The search covers 11 crystals of space group R3, looking for a bulk modulus of 86.9 GPa give or take 4.0 GPa. Each candidate is calculated in turn, with SevenNet-0+D3(BJ) in SevenNet 0.13.0. Values of mean nearest-neighbour distance for the candidates come from earlier calculations and are given below.

<table>
<tr><th>candidate</th><th>mean nearest-neighbour distance (Å)</th></tr>
<tr><td>Mg2HfSiO6</td><td>1.887</td></tr>
<tr><td>Sc3AlO6</td><td>1.979</td></tr>
<tr><td>Zn2HgO3</td><td>2.032</td></tr>
<tr><td>Lu2AlGaO6</td><td>1.995</td></tr>
<tr><td>AlIn6Sb7</td><td>2.777</td></tr>
<tr><td>Mg2ZrSiO6</td><td>1.886</td></tr>
<tr><td>MgCdGe2O6</td><td>1.936</td></tr>
<tr><td>LiTa2AuO6</td><td>2.011</td></tr>
<tr><td>AlGa2InO6</td><td>1.940</td></tr>
<tr><td>Mg2TiSiO6</td><td>1.861</td></tr>
<tr><td>Al2GaInS6</td><td>2.386</td></tr>
</table>

For crystals of space group R3, earlier results link a larger mean nearest-neighbour distance with a lower bulk modulus in most cases. That trend steers the choice of candidate.

Starting with Sc3AlO6, the result is 188.5 GPa.

Since the value is too high, Al2GaInS6 is chosen for its larger mean nearest-neighbour distance of 2.386 Å. Its result is 88.7 GPa.

This is the crystal in question, and the search ends.